Finding the pressure that gives InTe (rock salt) the wanted Fermi velocity

Using PBEsol in SIESTA, I searched for the pressure at which the Fermi velocity of InTe (rock salt) equals 10.7 ×10⁵ m/s, within a tolerance of 0.1 ×10⁵ m/s. Please keep in mind that the runs are restricted to 0, 1.5, 3 and 6 GPa.

A first run at 1.5 GPa gave a value of 10.1 ×10⁵ m/s. Since the value was too low and the direction was not yet known, I made a second run at 6 GPa, obtaining 11.1 ×10⁵ m/s. On a straight line through the two latest runs, the target falls at about 4.2 GPa. The run at 3 GPa, the closest available, gave 10.5 ×10⁵ m/s. I was not able to find a setting that reaches the target. The results for 3 GPa and 6 GPa, which are adjacent among the available settings, bracket 10.7 ×10⁵ m/s without either being within the tolerance. The closest result is that of 3 GPa, 10.5 ×10⁵ m/s. On a straight line between the two, the target would be reached at about 4.0 GPa.